The goal is an electron affinity of 3.561 eV, within 0.030 eV, and the candidates are 11 films that contain tellurium. Calculations with PBE in VASP are done for one candidate at a time. Structural relaxation was done in advance with PBEsol, and these calculations start from the relaxed structures.

Previous calculations provide the band gap for all candidates, summarised here.

| candidate | crystal structure | film | band gap (eV) |
|---|---|---|---|
| SrZnTe2(110) | – | 9 Å, Zn at the surface | 0.197 |
| SnPbTeS(11-20) | R3m | 8.6 Å | 0.855 |
| Pb5Te2S3(11-20) | R-3m | 8.6 Å | 1.046 |
| GeSn4Te2S3(010) | R3m | 8.3 Å | 0.807 |
| Zn3TeSe2(10-10) | – | 10 Å, Te at the surface | 1.159 |
| SnTe(001) | rock salt | 12.6 Å | 0.380 |
| SrTe(110) | rock salt | 11.7 Å | 1.391 |
| ScGe2SbTe5(010) | Cm | 8.9 Å | 0.263 |
| Cd2TeSe(11-20) | R3m | 11.1 Å | 1.226 |
| CdTe(10-10) | P3_121 | 9.1 Å | 0.643 |
| PtTe2(10-10) | CdI2 type | 3.5 Å | 0.431 |

For films that contain tellurium, earlier results indicate that the electron affinity is mostly smaller where the band gap is larger. The choice of candidates follows this trend. First, ScGe2SbTe5(010) is calculated, giving 4.332 eV. The result is above the target. We therefore move to a crystal with a larger band gap, namely CdTe(10-10) (0.643 eV), which gives 4.336 eV. With CdTe(10-10), the value moved away from the target despite the rule of thumb, so the band gap is not the whole story. The search carries on from here. Since the value is too high, the next choice is Pb5Te2S3(11-20), with a larger band gap of 1.046 eV. The result is 3.532 eV. The result lies within the tolerance, which makes this the crystal the search set out to find.